Which biaxial strain in the (001) plane brings the density of HfTiO4 (I-4m2) to 6.25 g/cm³, within 0.01 g/cm³? PET-MAD-S 1.6 calculations in UPET are made at several settings to find out. Runs are available only at -0.75, 0, +0.75 and +1.5 %.

The first run, at 0 %, gives 6.32 g/cm³. So far the value was too high. The next setting, +0.75 %, lies on the side indicated by the fact that stretching a crystal usually lowers its density. Its result was 6.29 g/cm³. A straight line through the last two runs reaches the target at about +1.75 %. The nearest available setting, +1.5 %, gives 6.26 g/cm³. This lies within the tolerance of the target, so the search ends.

The runs described above are collected below in chronological order.

\begin{tabular}{lr}
\hline
strain (\%) & density (g/cm³) \\
\hline
0 & 6.32 \\
0.75 & 6.29 \\
1.5 & 6.26 \\
\hline
\end{tabular}